### Selecting from crystals that contain phosphorus by minimum direct gap

Goal: among 8 crystals that contain phosphorus, find one with a minimum direct gap of 1.14 eV within 0.03 eV. Each candidate is calculated in turn with AM05 using ABINIT.

Known values of mean atomic mass for the candidates are as follows.

```
candidate,mean atomic mass (u)
Li2P2C (I4/mmm),17.57
InBSbP (P3m1),69.59
BP (zinc blende),20.89
Al3AsP2 (Imm2),36.30
AlBSbP (P3m1),47.63
Al5As2P3 (I-4m2),37.77
Ga2AsP (P-4m2),61.34
GaBSbP (P3m1),58.32
```

Guiding the choice is a trend from earlier results for crystals that contain phosphorus: those with a higher mean atomic mass mostly have a smaller minimum direct gap.

With BP as the starting point, the result is 3.34 eV.

Above target, so the search moves to a higher mean atomic mass: InBSbP at 69.59 u gives 0.51 eV.

Linear estimate: a mean atomic mass near 58.75 u. The closest remaining candidate is GaBSbP at 58.32 u, which yields 0.86 eV.

Drawing a straight line through the last two points suggests a mean atomic mass of roughly 49.30 u, so AlBSbP (47.63 u) is next. It gives 1.14 eV.

This is the crystal that was looked for. It meets 1.14 eV, and the search needed four runs.